Which biaxial strain in the (0001) plane gives Ti3Bi (P6_3/mmc) an in-plane stress of 3.16 GPa, within 0.40 GPa? To find out, we ran PBE calculations in Quantum ESPRESSO 7.5 at several settings. The available settings for this search are -2, -1, +1 and +2 %, so the answer has to be taken from these alone.

The initial setting is +1 %, and it gives 1.64 GPa.
Because more stretching needs more tensile stress, a result that is too low tells us which side of the range to try next. We therefore choose +2 % and obtain 3.00 GPa.
This lies within the tolerance, which completes the search.